Among 9 crystals that contain titanium, we look for one with a formation energy of -3.2802 eV/atom, within 0.1000 eV/atom. We calculate candidates one by one with PBE in VASP.

Earlier calculations give the volume per atom of each candidate:

```
candidate	volume per atom (Å³)
Nd2TiAlO6 (P4/mmm)	11.49
CaTiSeO2 (Amm2)	16.64
Ti2CdHg (Heusler)	18.90
Mg2HfTiO6 (Fm-3m)	12.36
BaTiAl2O6 (R-3)	13.87
Ti2NbRu4W (Pmmm)	15.00
TiCoCu2 (Pmmm)	12.51
La2TiCo16 (R3m)	13.27
TiS6N2 (Fdd2)	31.91
```

The choice follows a trend seen in earlier results for crystals that contain titanium. Those with a larger volume per atom mostly have a higher formation energy.

1. The first candidate is TiS6N2. It gives 0.0430 eV/atom.
2. Too high. A smaller volume per atom should help, so we try CaTiSeO2 (16.64 Å³) and get -2.3392 eV/atom.
3. Since the value lies above the target, we move to a smaller volume per atom and take TiCoCu2, at 12.51 Å³. It yields -0.0217 eV/atom.
4. Against the rule of thumb, TiCoCu2 leaves us further from the target, which shows the limits of the volume per atom as a guide. We need a lower value, so we choose Nd2TiAlO6, with a smaller volume per atom of 11.49 Å³. Its result is -3.2278 eV/atom.

That value matches the target, -3.2802 eV/atom, and the search ends after four runs.